The search covers 12 crystals of space group P3m1 that contain sulfur. Target: a density of 5.49 g/cm³, within 0.10 g/cm³. Each candidate is calculated in turn, with Stillinger-Weber in LAMMPS 22 Jul 2025. Each candidate's mean atomic mass is listed below. No calculation is needed for it.

| candidate | mean atomic mass (u) |
|---|---|
| Zn3CdSeS3 | 60 |
| CdZnS2 | 60 |
| CdHg7Te2S6 | 123 |
| Zn4CdS5 | 53 |
| Hg3Te2S | 148 |
| Cd4TeSe2S | 96 |
| Cd5HgTe3S3 | 103 |
| Cd5HgSe3S3 | 91 |
| CdHgTeS | 118 |
| Cd6Te2SeS3 | 92 |
| ZnCd5Se3S3 | 80 |
| Zn3HgSeS3 | 71 |

Among crystals of space group P3m1 that contain sulfur, a higher mean atomic mass mostly goes with a higher density. Earlier results show this. The choice of candidate follows it.

First up: CdHgTeS, with a calculated density of 6.77 g/cm³.

The value lies above the target. A candidate with a lower mean atomic mass is needed. Cd6Te2SeS3, at 92 u, gives 5.44 g/cm³.

This crystal fits the requirement. No further candidates are needed.